# Matching a target effective hole mass within crystals of 5 elements

This search covers 8 crystals of 5 elements. It looks for an effective hole mass of 0.44 mₑ, within 0.02 mₑ. Each run is a PBE calculation in GPAW 26.7.0 with local orbitals for a single candidate. Earlier calculations give the band gap for every candidate. The table lists them.

| candidate | structure | band gap (eV) |
|---|---|---|
| MgZnCd2Te3Se | Pmm2 | 0.86 |
| Mg2Cd2P2BrCl | C2 | 1.71 |
| Mg2Zn2TeSeS2 | Pm | 1.03 |
| GaAuGeTeSe3 | P1 | 0.38 |
| HfAg4SnPb2Se8 | C2 | 0.68 |
| Al3In3SbAs2P3 | P31m | 0.30 |
| MgZnCd2Te3Se | Pm | 0.89 |
| Mg2Zn2TeSeS2 | P1 | 1.40 |

Guide for the search: earlier results for crystals of 5 elements. In these, the effective hole mass is mostly larger where the band gap is larger. First, GaAuGeTeSe3 is tried. Its effective hole mass is 0.13 mₑ. Since the value is too low, MgZnCd2Te3Se (Pmm2) follows. Its band gap of 0.86 eV is larger. The calculation gives 0.25 mₑ. Linear estimate: band gap of about 1.62 eV. Nearest remaining candidate: Mg2Cd2P2BrCl, at 1.71 eV. Result: 1.01 mₑ. By a straight line through the last two points, the target needs a band gap of about 1.07 eV. Of the remaining crystals, Mg2Zn2TeSeS2 (Pm) is closest with 1.03 eV. It yields 0.43 mₑ. This crystal matches the target of 0.44 mₑ. The search is complete after four runs.